# Crystals that contain gallium: locating a target band gap

We seek, among 11 crystals that contain gallium, a crystal whose band gap is 1.41 eV to within 0.08 eV. Each candidate is calculated in turn using PBEsol in Quantum ESPRESSO.

For each candidate, the mean nearest-neighbour distance from earlier calculations is:

| candidate | structure | mean nearest-neighbour distance (Å) |
|---|---|---|
| Al3Ga3As2P4 | Pmm2 | 2.383 |
| Ga4SbAs3 | R3m | 2.471 |
| GaNi4CuSe8 | F-43m | 2.396 |
| Sc3GaN4 | I4/mmm | 2.195 |
| Ga2InBN4 | Pm | 1.778 |
| Ga3B2P4N | R3m | 1.998 |
| ScGaN2 | P4/mmm | 2.179 |
| Ba3GaN3 | P6_3/m | 2.235 |
| Al2GaIn2N5 | C2 | 1.951 |
| ScGaB2N4 | Cm | 1.680 |
| Al2GaBN4 | I-42m | 1.722 |

In earlier results for crystals that contain gallium, crystals with a larger mean nearest-neighbour distance mostly have a smaller band gap. This rule, which applies to crystals that contain gallium, directs the search. The first run concerns Al3Ga3As2P4 and gives 1.22 eV. The result falls short of the target. We therefore choose Ba3GaN3, whose mean nearest-neighbour distance is smaller (2.235 Å), and obtain 0.35 eV. Ba3GaN3 does not follow the expected trend, and its result lies further from the target. Factors other than the mean nearest-neighbour distance play a part. We continue. With the value too low, Al2GaIn2N5 comes next for its smaller mean nearest-neighbour distance of 1.951 Å, and it gives 1.42 eV. The condition is satisfied, and the search is complete after three runs.